# Finding the biaxial strain in the (0001) plane at which GaInO3 (R32) reaches a target volume per atom

For GaInO3 (R32), which biaxial strain in the (0001) plane brings the volume per atom to 11.855 Å³, within 0.030 Å³? We calculate it with RPBE, using SIESTA 5.4.2. The available runs are at -2.4, -1.2, 0, +1.2 and +2.4 % only.

The first calculation is at +2.4 %, and it gives 12.471 Å³. We are too high at the moment. We know that stretching a crystal usually gives it more volume. That points to 0 %, which gives 12.126 Å³. A straight line through the last two runs reaches the target at about -1.9 %. The nearest available setting is -2.4 %, and it gives 11.786 Å³. Since -2.4 % and 0 % bracket the target, the next run is at -1.2 %, between them: 11.952 Å³. So the search ends without a match. -2.4 % and -1.2 % are adjacent settings that bracket 11.855 Å³, but neither is close enough. Of the two, -2.4 % is closer, giving 11.786 Å³. A linear estimate puts the crossing at about -1.9 %.